## Screening crystals that contain mercury by mean nearest-neighbour distance

Which of 10 crystals that contain mercury has a mean nearest-neighbour distance of 2.13 Å, within 0.04 Å? The mean nearest-neighbour distance is calculated for one candidate at a time with LDA in VASP 6.6.1. For all candidates the mean atomic mass is known in advance.

| candidate | structure | mean atomic mass (u) |
|---|---|---|
| MgZn3HgS5 | R3m | 58.13 |
| Hg6Te3SeS2 | Cm | 144.12 |
| ZnHgO2 | R3m | 74.49 |
| CdHgTeSe | P3m1 | 129.89 |
| CoHgPd2O4 | C2/m | 67.04 |
| HgPbTeS | R3m | 141.86 |
| LiHg3 | P6_3/mmc | 152.18 |
| HgTe | P3_221 | 164.09 |
| ZnHgSeS | P4/mmm | 94.25 |
| CdHg3Te4 | Pm-3m | 153.07 |

In crystals that contain mercury, mean atomic mass and mean nearest-neighbour distance mostly rise together, according to earlier results. So a higher mean atomic mass points to a larger mean nearest-neighbour distance. This guides the choice. The first candidate is CdHgTeSe. Its mean nearest-neighbour distance comes out at 2.66 Å. The result is above the target, so a crystal with a lower mean atomic mass comes next. This is ZnHgO2, with 74.49 u. Its result is 1.99 Å. A straight line through the last two results puts the target at a mean atomic mass of about 86.07 u. Of the candidates left, ZnHgSeS is closest, at 94.25 u. It gives 2.66 Å. The expected range for the mean atomic mass is 74.49 u to 94.25 u. It follows from the results so far and the rule that guided the search. No untried candidate lies inside it. The closest result was ZnHgO2's, at 1.99 Å. The search ends here.